Calculations with PET-OMat-S in UPET determine at which pressure the lattice thermal conductivity at 300 K of B2SbAs (R3m) reaches 269 W/(m K), to within 3 W/(m K). The accessible settings are limited to 0, 2, 4 and 8 GPa.

Starting at 0 GPa, the value is 252 W/(m K).

Starting from an end of the range gave a value that was too low. All remaining settings lie on one side, and 2 GPa is next. The result is 268 W/(m K).

The result lies close enough to 269 W/(m K), within the tolerance, and the search is complete.